### Biaxial strain in the (010) plane needed for a target mean nearest-neighbour distance of InCuSe2 (Pmn2_1)

Which biaxial strain in the (010) plane brings the mean nearest-neighbour distance of InCuSe2 (Pmn2_1) to 2.4868 Å, within 0.0020 Å? Calculations with SevenNet-l3i5, done in SevenNet 0.13.0, settle this. Only the settings -2, -1, 0, +1 and +2 % can be computed.

At +2 %, the first run gives 2.5002 Å. The value so far is too high. Since stretching a crystal usually moves its atoms apart, the next setting is 0 %. It gives 2.4856 Å. This is within the tolerance. The search ends.